Among 10 crystals of space group Cm, one with a maximum zone-centre phonon frequency without LO shift of 334.50 cm⁻¹ within 20.00 cm⁻¹ is searched for. Each candidate is calculated in turn with MACE-MPA-0 using MACE. The bulk modulus of each candidate is known from earlier calculations and is listed below.

```
candidate    bulk modulus (GPa)
Al3Ga2AsN6                139.2
AlGa4As5                   68.5
MnHg5Te4Se2                36.8
Li2TaNbO6                 136.3
MnCd5Te4Se2                37.4
MnZn5Te4Se2                47.5
Hg3SeS2                    44.4
MnZnCd2S4                  54.2
V5P4Br4                    27.4
Si5Sn2C                    66.1
```

For crystals of space group Cm, earlier calculations indicate that the maximum zone-centre phonon frequency without LO shift is mostly higher where the bulk modulus is higher. Candidates are selected with this in mind.

The search starts with Al3Ga2AsN6, for which 728.15 cm⁻¹ is obtained. The result is too high. AlGa4As5, whose bulk modulus is lower at 68.5 GPa, follows and gives 331.94 cm⁻¹. The crystal sought is thus identified after two runs.